Screening crystals that contain sodium by formation energy

We ask which of 9 crystals that contain sodium has a formation energy of -0.6743 eV/atom, within 0.1000 eV/atom. We compute the formation energy for one candidate at a time with r2SCAN in the unnamed plane-wave code.

The table gives the mean nearest-neighbour distance of the candidates, taken from earlier calculations.

| candidate | structure | mean nearest-neighbour distance (Å) |
|---|---|---|
| K2NaAlAs2 | Ibam | 2.872 |
| NaInRe2O8 | I-4 | 1.889 |
| NaPb3 | Cu3Au type | 3.461 |
| Na3CeF6 | Fm-3m | 2.383 |
| Na2In | I4/mcm | 3.207 |
| NaLaZr2O6 | P4/mmm | 2.216 |
| NaLaZr2O6 | Fm-3m | 2.230 |
| Na2CdSi | F-43m | 2.979 |
| NaMgAlO3 | C2/c | 1.878 |

Earlier results for crystals that contain sodium show that a larger mean nearest-neighbour distance mostly goes with a higher formation energy. This trend guides the choice of candidates.

1. The search begins with Na2In. Its formation energy is -0.1314 eV/atom.
2. Since the value is above the target, we try Na2CdSi, with a smaller mean nearest-neighbour distance of 2.979 Å. This gives -0.0144 eV/atom.
3. Na2CdSi departs from the expected trend. Its result lies further from the target. Other factors besides the mean nearest-neighbour distance must matter. Since the value is above the target, we try K2NaAlAs2, with a smaller mean nearest-neighbour distance of 2.872 Å. This gives -0.7342 eV/atom.

This lies within the tolerance, so this crystal is the one looked for.